Here we search for the pressure that gives In4BrCl3 (P4/mmm) a mean nearest-neighbour distance of 3.2014 Å, within 0.0060 Å, using PBEsol in VASP 6.6.1. Only the settings 0, 1.5, 3 and 4.5 GPa are available for runs.

The search begins at 0 GPa, which gives 3.2500 Å. The current value is too high. Since pressure usually brings the atoms closer together, we choose 3 GPa, and the result is 3.1611 Å. Draw a straight line through the last two results: it hits the target near 1.6 GPa. The nearest setting we can use is 1.5 GPa, and it gives 3.2010 Å. This is within the tolerance, so the search stops here.